Searching crystals of space group P-3m1 for a target band gap

We look among 14 crystals of space group P-3m1 for a band gap of 4.628 eV, within 0.100 eV. The band gap is computed for a single candidate at a time, using HSE06 in VASP. The atom positions and cell shapes come from an earlier relaxation with rev-vdW-DF2.

The table below gives the mean atomic mass of each candidate, which is known in advance.

```
candidate    mean atomic mass (u)
NiH2O2                         19
Zr3Te2Se4                      94
ZrHf2S6                        71
SbS                            77
ZnHgSe2                       106
Al2Ge2Te5                      93
CdZnS2                         60
Sr2Bi2Se5                     110
CdH2O2                         29
Y2Ge2O5                        45
Ca2Bi2Se5                      99
NiO2                           30
PtSn4Te10                     130
Sc2GeSb2Se7                    80
```

Earlier results give a useful hint, at least for crystals of space group P-3m1. The mean atomic masses and band gaps mostly move in opposite directions. So a candidate with a higher mean atomic mass likely has a smaller band gap.

The first candidate is Sr2Bi2Se5. Its band gap comes out at 1.195 eV. Too low. CdH2O2 has a lower mean atomic mass, namely 29 u, so it comes next. It gives 3.315 eV. That is too low. So the next crystal should have a lower mean atomic mass. We pick NiH2O2, with 19 u. It gives 4.643 eV. The result is within the tolerance of the target value. This crystal is the answer.